Screening crystals of space group P3m1 for a wanted elastic constant C11

Which of 12 crystals of space group P3m1 has an elastic constant C11 of 354.1 GPa, within 10.0 GPa? To answer this, candidates are calculated one after another with PET-OMat-S in UPET. For each candidate, the mean nearest-neighbour distance was already available from earlier calculations:

| candidate | mean nearest-neighbour distance (Å) |
|---|---|
| HfMoN2 | 2.2327 |
| Al2In4Sb3As3 | 2.6645 |
| Al6SbP5 | 2.4066 |
| NiCu3Pt | 2.4299 |
| Zn6Te2Se3S | 2.4860 |
| GaAlN2 | 1.9204 |
| Ga2B2PN3 | 1.7250 |
| Al3CoPt4 | 2.5526 |
| Mg3CdO4 | 2.0146 |
| In3SbAs2 | 2.7225 |
| Pb8Te3Se4S | 3.0007 |
| Al4GaInSb6 | 2.7063 |

The next candidate was chosen using a trend from earlier results for crystals of space group P3m1: a larger mean nearest-neighbour distance mostly goes with a lower elastic constant C11.

We start with Al4GaInSb6, which gives an elastic constant C11 of 82.7 GPa. Since the value is too low, the next candidate is GaAlN2, with a smaller mean nearest-neighbour distance of 1.9204 Å. Its result is 351.6 GPa. The result matches the target of 354.1 GPa within the tolerance, so this crystal is the one sought.